# Search over biaxial strain in the (001) plane for a target density of ZrHfSiGeO8 (I-4)

The aim is to find the biaxial strain in the (001) plane at which ZrHfSiGeO8 (I-4) has a density of 6.657 g/cm³ to within 0.010 g/cm³. Each run is a PBE calculation in the unnamed code. The accessible settings are limited to -1.6, -0.8, 0, +0.8 and +1.6 %.

At -0.8 %, the first calculation yields 6.712 g/cm³. The current value is too high. It is known that stretching a crystal usually lowers its density. Accordingly, 0 % comes next and yields 6.654 g/cm³. With 6.654 g/cm³ at 0 %, the target of 6.657 g/cm³ is reached in two runs.